We want the minimum direct gap of ZnTe (zinc blende) to come to 1.198 eV, give or take 0.009 eV, and we look for the pressure that does this. Each run is a PBEsol calculation in CP2K. Only 0, 0.5, 1, 1.5 and 2 GPa can be chosen as settings for a run.

We start at 0.5 GPa and obtain 1.107 eV. The value is below the target, but one run does not show the direction. So we try 1.5 GPa, which gives 1.194 eV. Since this lies within the tolerance, we stop here.